**Crystals that contain ruthenium screened for density of states near the Fermi level**

We calculate the density of states near the Fermi level of 13 crystals that contain ruthenium one after the other with r2SCAN in VASP, until a value lies within 0.03 states/eV per atom of 0.89 states/eV per atom. The structures had been relaxed with PBEsol before these calculations.

The mean atomic mass of each candidate, known beforehand, is listed here.

```
candidate,mean atomic mass (u)
Co3Pd2RuSi3 (Amm2),64
SrRuO3 (Cmcm),47
Al2Ru5 (R-3m),80
Al5Ag2IrRu (Pmm2),72
Ta2FeRu (P4/mmm),130
TaCo2Ru2Mo (Imm2),99
Co2RhRu (P4/mmm),80
Co5Ru (C2/m),66
Al4CoRh2Ru (P4mm),59
Zr3Ru2WSi3 (Amm2),83
PtRu2 (P6_3/mmc),132
CoNiCuRu (F-43m),71
GdRu2Ge2 (I4/mmm),101
```

Earlier results show a trend for crystals that contain ruthenium. Those whose mean atomic mass is higher mostly have a higher density of states near the Fermi level, and this guides the selection.

1. For Al4CoRh2Ru, the first candidate, the density of states near the Fermi level comes out at 0.27 states/eV per atom.
2. Below target, so the search moves to GdRu2Ge2, with a higher mean atomic mass (101 u), and obtains 0.51 states/eV per atom.
3. Since the value is below the target, the next candidate has a higher mean atomic mass: PtRu2 at 132 u, giving 1.11 states/eV per atom.
4. A straight line through the last two results puts the target at a mean atomic mass of about 121 u. Of the remaining crystals, Ta2FeRu comes nearest (130 u) and gives 0.56 states/eV per atom.

No untried candidate has a mean atomic mass between 130 u and 132 u, the range that the results and the search rule point to. The search therefore ends without a result after four runs. The closest computed value was PtRu2's, 1.11 states/eV per atom.